Among 9 crystals of three elements, we look for one with a minimum direct gap of 3.0 eV, to within 0.1 eV. Calculations use revTPSS in VASP, one candidate per run. Structural relaxation was done beforehand, with rev-vdW-DF2.

The mean atomic masses of all candidates are available beforehand and listed here:

| candidate | mean atomic mass (u) |
|---|---|
| MoTeSe (Pm) | 100.8 |
| Pb2SeS (P4/mmm) | 131.4 |
| WMoTe4 (P-6m2) | 131.7 |
| AlBN2 (Pmma) | 16.5 |
| AlB5N6 (Amm2) | 13.8 |
| Al2PCl (P3m1) | 30.1 |
| CaGeCl4 (P4/nmm) | 42.4 |
| WMoO4 (P-6m2) | 57.3 |
| MgSn2S3 (P4/nmm) | 59.7 |

The choice is guided by earlier results for crystals of three elements, where a higher mean atomic mass mostly went along with a smaller minimum direct gap.

First up is MgSn2S3, which gives 0.8 eV.

The result is below the target, which points to a crystal with a lower mean atomic mass. For AlB5N6, with a mean atomic mass of 13.8 u, the value obtained is 3.0 eV.

The result is close enough to 3.0 eV, so we have found the crystal we were after.